The band gap of Al4Sb3P (P-43m) should reach 1.352 eV, within 0.009 eV. The biaxial strain in the (001) plane needed for this is found by HSE06@PBE calculations in GPAW. The underlying structures come from a prior relaxation with PBEsol. The available settings are limited to -3, -2, -1 and 0 %.

The run at 0 % comes first and gives 1.450 eV. With the value of the first run too high at the extreme setting, the search can proceed in one direction only. It continues with −1 %, giving 1.431 eV.

The step was too small. Going further, to −3 %, gives 1.261 eV. Fitting a straight line to the last two runs puts the target near −1.9 %. At −2 %, the nearest available setting, the result is 1.357 eV. The result is within tolerance, which ends the search after four runs.